This workflow looks for the biaxial strain in the (001) plane that brings the maximum zone-centre phonon frequency without LO shift of TiO2 (rutile) to 766.98 cm⁻¹, allowing a deviation of 3.00 cm⁻¹, and answers the question with PBEsol calculations in the unnamed code. No runs can be made between the listed settings, which are -1.5, -0.75, 0, +0.75 and +1.5 %.

At 0 %, the starting point, the result is 795.38 cm⁻¹. Because the result is too high and one run cannot tell which way to go, +0.75 % is tried as a second setting, giving 781.80 cm⁻¹. From the last two points, a linear estimate places the target at roughly +1.57 %. The run at +1.5 %, the closest setting on offer, returns 768.55 cm⁻¹. The value is close enough to the target, and the workflow ends the search at this point.

Each run mentioned above appears in the table below, listed in the order of execution.

```
strain (%),"max. phonon at Γ, no LO shift (cm⁻¹)"
0,795.38
0.75,781.80
1.5,768.55
```